Which of 13 germanium vacancies reaches a defect formation energy of 0.69 eV, within 0.07 eV, is settled by calculation. With SevenNet-0 in SevenNet 0.13.0, the candidates are treated one at a time.

For each candidate, the maximum shift of a host atom is already known from previous calculations, and the table below gathers them.

| candidate | crystal structure | defect | max. shift of a host atom (Å) |
|---|---|---|---|
| Si3Ge2 | R3m | Ge vacancy (site 3 of 4), cell of 29 atoms | 0.35 |
| Si3Ge2SnC2 | P3m1 | Ge vacancy (site 2 of 2), cell of 31 atoms | 0.47 |
| Si7Ge5 | Cm | Ge vacancy (site 2 of 5), cell of 23 atoms | 0.32 |
| Mg2SiGeO6 | R3 | Ge vacancy, cell of 39 atoms | 0.27 |
| Si2Ge3Sn | I-4m2 | Ge vacancy (next to 4 Si), cell of 53 atoms | 0.39 |
| Si3Ge | R3 | Ge vacancy (site 2 of 3), cell of 23 atoms | 0.31 |
| Si4Ge4SnC | Cm | Ge vacancy (site 4 of 4), cell of 29 atoms | 0.97 |
| Si2Ge13Sn | P3m1 | Ge vacancy (site 8 of 13), cell of 63 atoms | 0.43 |
| Ge3Sn | P6_3mc | Ge vacancy (next to 4 Ge), cell of 31 atoms | 2.08 |
| Si5Ge3 | Cm | Ge vacancy (site 2 of 3), cell of 31 atoms | 0.31 |
| Ge7Sn | Amm2 | Ge vacancy (site 3 of 5), cell of 31 atoms | 2.11 |
| Si7Ge | R3m | Ge vacancy, cell of 31 atoms | 0.26 |
| LaAuGe | P6_3mc | Ge vacancy, cell of 23 atoms | 0.16 |

Among germanium vacancies, a larger maximum shift of a host atom has mostly gone together with a lower defect formation energy in earlier results, and the search makes use of this.

1. The first candidate is the Ge vacancy in Ge7Sn, whose defect formation energy comes out as 0.61 eV.
2. To bring the value up, we move to a smaller maximum shift of a host atom and take the Ge vacancy in Si4Ge4SnC, at 0.97 Å. The calculation gives 1.28 eV.
3. A linear estimate from the last two results places the target near a maximum shift of a host atom of 1.97 Å. The closest candidate left is the Ge vacancy in Ge3Sn, with 2.08 Å. It yields 0.69 eV.

This crystal is therefore the one we were looking for.